For NiCu (R-3m), we look for the pressure at which the lattice parameter a equals 2.460 Å within a tolerance of 0.002 Å. The answer is found by running PBEsol calculations in VASP at several settings. Runs can be carried out at 0, 2, 4 and 6 GPa and at no other settings.

The initial run is made at 0 GPa and gives 2.473 Å. The value so far was too high, and since pressure usually shortens the lattice parameters, the search moved to 2 GPa, which gave 2.465 Å. A linear estimate from the last two runs places the target near 3.2 GPa, so the next run is made at the nearest available setting, 4 GPa. It yields 2.457 Å. No setting met the tolerance. 2 GPa and 4 GPa are neighbouring settings whose results lie on either side of the target of 2.460 Å, but neither comes close enough. The closer of the two is 4 GPa, with 2.457 Å, and a straight line between the two results reaches the target at about 3.2 GPa.